This search aimed to find, among 14 crystals of four elements, one whose formation energy came within 0.1000 eV/atom of -2.6690 eV/atom. Each candidate was calculated in turn with PBEsol using VASP. The mean nearest-neighbour distance of each candidate was already known from earlier calculations and is listed below.

```
candidate    structure  mean nearest-neighbour distance (Å)
ZrHfTa2O8           Pm                                2.063
Zr3Cu3PdSi2      P-62m                                2.505
La2AlFeO6          R-3                                2.007
Y2Co2S3O3        P-4m2                                2.123
LiIn3As2Se2      P-4m2                                2.585
GaCd2AgO4         P2/m                                2.144
AlAg12SiSb2       Fmm2                                2.844
SrAgSF          P4/nmm                                2.554
ScPb2AsO6        Fm-3m                                2.056
LuYAu2Bi4         P4mm                                3.080
Ca2SiGeO6        Fm-3m                                1.953
ZnIn2SnO4        P-3m1                                2.071
Li2TaNbO6         I4mm                                1.937
KLaTi2O6        P4/mmm                                2.092
```

Previous results for crystals of four elements indicated that the mean nearest-neighbour distance and the formation energy mostly rose together, with a larger mean nearest-neighbour distance usually meaning a higher formation energy. This informed the selection.

The search began with SrAgSF, which gave -2.0728 eV/atom.

The value exceeded the target, and Zr3Cu3PdSi2, whose mean nearest-neighbour distance of 2.505 Å was smaller, was calculated next. It gave -0.6330 eV/atom.

The calculation for Zr3Cu3PdSi2 did not follow the rule of thumb and led away from the target, so the mean nearest-neighbour distance was not the only factor. Further candidates were then tried. As the result lay above the target, Li2TaNbO6 was taken next for its smaller mean nearest-neighbour distance of 1.937 Å, and it gave -2.6536 eV/atom.

With this result the crystal being looked for had been found, after three runs.